**Screening of crystals that contain barium for a target minimum direct gap**

A minimum direct gap of 6.83 eV, within 0.10 eV, is the target for a search among 11 crystals that contain barium. Each candidate is calculated in turn with PBE0 in VASP. Structural relaxation had been carried out separately, with LDA, prior to these calculations. Values of mean atomic mass, already known, are tabulated for the candidates below.

| candidate | structure | mean atomic mass (u) |
|---|---|---|
| BaSrZrTiO6 | Pmm2 | 46.0 |
| BaSnO3 | cubic perovskite | 60.8 |
| BaHf2PbO6 | Amm2 | 79.8 |
| BaSrHfTiO6 | Pmm2 | 54.7 |
| BaCO3 | P6_3/mmc | 39.5 |
| BaTiO3 | Amm2 | 46.6 |
| BaCuTeF | P4/nmm | 86.9 |
| BaCO3 | C2/m | 39.5 |
| BaCO3 | R32 | 39.5 |
| BaTiO3 | P4mm | 46.6 |
| BaSrTiSnO6 | Pmm2 | 48.8 |

Earlier results for crystals that contain barium show that those with a higher mean atomic mass mostly have a smaller minimum direct gap. For crystals that contain barium, this is used to guide the choice.

The minimum direct gap of BaSrHfTiO6, taken first, comes out as 4.98 eV.

With the result too low, BaCO3 (P6_3/mmc) is calculated next, as its mean atomic mass of 39.5 u is lower. The value obtained is 6.78 eV.

The crystal sought is thereby found, and no further candidates are examined.